For 10 crystals of 5 elements, the question is which one reaches a volume per atom of 25.5 Å³ within 0.6 Å³. One candidate after another is calculated with PET-MAD-S 1.6+D3(BJ), using UPET 0.3.1. Known values of the mean atomic mass for all candidates appear in the table below.

| candidate | mean atomic mass (u) |
|---|---|
| Zn2Cd2TeSe2S (P31m) | 84 |
| Al3Ga3Sb3As2P (P31m) | 70 |
| HgH4C3NF2 (P-1) | 27 |
| Al2GaBSb2As2 (Cm) | 66 |
| NaLi2Sc3N3Cl3 (Cm) | 27 |
| Sc4AlGa2InN8 (Cm) | 36 |
| Y2Sc2GaInN6 (C2) | 45 |
| NaH4C3N3O4 (P-1) | 11 |
| Bi3SbTeSe3S2 (Cm) | 118 |
| Al4Cu4TeSe3S4 (P1) | 53 |

Earlier results for crystals of 5 elements show that those with a higher mean atomic mass mostly have a larger volume per atom, and this guides the choice.

For the first candidate, Sc4AlGa2InN8, the volume per atom comes out as 10.5 Å³. Because the last result is too low, Bi3SbTeSe3S2 is chosen next for its higher mean atomic mass, 118 u. It yields 28.3 Å³. This is too high, so a crystal with a lower mean atomic mass comes next: Al3Ga3Sb3As2P, whose mean atomic mass is 70 u. It gives 25.0 Å³. That crystal meets the target of 25.5 Å³, and the search stops here.